For Ti (hcp), we look for the biaxial strain in the (0001) plane that gives a mean nearest-neighbour distance of 2.844 Å (within 0.001 Å). Calculations with PBEsol in GPAW will tell us. We can only run the calculation at a fixed set of settings. These are -1, -0.5, 0, +0.5 and +1 %.

The first run is at 0 %. It gives 2.838 Å. The result lies below the target. One run gives no direction, so we test -1 %. That gives 2.844 Å. This is close enough to the target of 2.844 Å. We stop here.